# Searching films with (001) faces for a wanted ionisation energy

Our candidates are 13 films with (001) faces. The goal is an ionisation energy of 7.4 eV, within 0.1 eV. Each calculation uses r2SCAN in VASP and covers one crystal. Earlier calculations give the band gap of each candidate. Here they are.

```
candidate     crystal structure                    film  band gap (eV)
HfSnO4(001)              P2_1/c                   8.0 Å           2.97
BaO2(001)                I4/mmm                  16.9 Å           2.81
MgZnO2(001)                   –  8 Å, Zn at the surface           1.93
SiO2(001)                rutile                   8.0 Å           3.39
MgO(001)              rock salt                  12.5 Å           4.33
Ag4WO4(001)              I4/mmm                   4.8 Å           1.64
CaTiO3(001)                Pnma                   8.0 Å           2.64
La3SiI5(001)                P-1                   9.1 Å           0.69
PbSe(001)             rock salt                   9.2 Å           1.08
BiVO4(001)               I4_1/a                   8.7 Å           2.22
AgCl(001)             rock salt                  22.2 Å           1.48
MoPbO4(001)              I4_1/a                   6.0 Å           3.45
InAs(001)                  Pa-3                   3.7 Å           1.98
```

Among films with (001) faces, a larger band gap mostly goes with a higher ionisation energy, according to earlier results. That helps us pick the next candidate.

We start with CaTiO3(001). The result is 6.4 eV.

The result is too low. We move to a larger band gap and take MoPbO4(001) (3.45 eV). It gives 7.4 eV.

So the search ends here, after two runs. This is the crystal we wanted.